The question is which pressure brings the lattice parameter c of Ag (P6_3/mmc) to 9.26 Å, within 0.01 Å. Calculations with r2SCAN in the unnamed plane-wave code answer it. The available settings are 0, 2.5, 5 and 7.5 GPa. No others can be run.

At 0 GPa, the first result is 9.44 Å. The value so far is too high. It is known that pressure usually shortens the lattice parameters. This points to 2.5 GPa. The run there gave 9.38 Å. Fitting a straight line to the last two points puts the target at about 7.5 GPa. The run at 7.5 GPa, the nearest option, gives 9.26 Å. This is within the tolerance. The search ends.